### A target longitudinal speed of sound among crystals that contain arsenic

We look for a longitudinal speed of sound of 5.124 km/s, within 0.100 km/s, among 10 crystals that contain arsenic. One crystal is calculated at a time. The method is PET-OMat-S, and the program is UPET 0.3.1.

Earlier calculations give the mean nearest-neighbour distance for every candidate. They are listed here.

```
candidate      structure  mean nearest-neighbour distance (Å)
B3SbAsP             P3m1                               2.0575
In4SbAsP2           Pmm2                               2.6469
AlGa2As3            P3m1                               2.4860
Ga2AsP               R3m                               2.4111
Ga5InAs2P4            Cm                               2.4212
K4Na2Al2AsP3          Cm                               2.8138
CaAs2O6            P-31m                               1.9260
GaIn4As3P2          Imm2                               2.5406
NaAs          P2_12_12_1                               2.7361
B5Sb3As2             R3m                               2.1675
```

Candidates are chosen with one trend in mind. In earlier results for crystals that contain arsenic, those with a larger mean nearest-neighbour distance mostly show a lower longitudinal speed of sound.

The first crystal tried is B3SbAsP, with a longitudinal speed of sound of 7.290 km/s.

This is too high. So a crystal with a larger mean nearest-neighbour distance is next: GaIn4As3P2, with 2.5406 Å. It gives 4.334 km/s.

The last two results, joined by a straight line, suggest a mean nearest-neighbour distance of about 2.4115 Å. Ga2AsP is nearest among those left, at 2.4111 Å. It gives 5.184 km/s.

The search is complete after three runs. This crystal meets the target.